# Computational screening of crystals of four elements by Debye temperature

We seek, among 12 crystals of four elements, a crystal whose Debye temperature equals 359.80 K to within 10.00 K. Each candidate is computed in turn with PET-MAD-S 1.6 in UPET.

The mean atomic mass of each candidate is already known and listed below.

| candidate | structure | mean atomic mass (u) |
|---|---|---|
| Ga8Sb2As3P3 | Pm | 69.9 |
| Hf2SiGe3N8 | Pm | 51.1 |
| AlGaIn2P4 | Pm | 56.3 |
| Zn2Hg3Te4Se | Imm2 | 132.2 |
| Ti4AlInC2 | P-6m2 | 44.7 |
| TaSi3Ge2C2 | P3m1 | 54.3 |
| GaInAsP | P3m1 | 72.6 |
| K6NbVSe8 | R3 | 63.1 |
| Al5In2As5P2 | R3m | 57.2 |
| GaCuSeS | P-4 | 61.1 |
| Al3GaInSb5 | Cm | 87.4 |
| Sr2Ag2BiAs | P-6m2 | 112.5 |

Among crystals of four elements, a higher mean atomic mass has mostly gone with a lower Debye temperature in earlier results. The choice of candidates follows this trend.

The calculation for Al5In2As5P2 comes first and returns 348.21 K.

Since the value is too low, TaSi3Ge2C2 is tried next, having a lower mean atomic mass of 54.3 u. It yields 408.13 K.

Since the value is too high, AlGaIn2P4 is tried next, having a higher mean atomic mass of 56.3 u. It yields 358.90 K.

Matching the target of 359.80 K, this crystal is the one sought, found after three runs.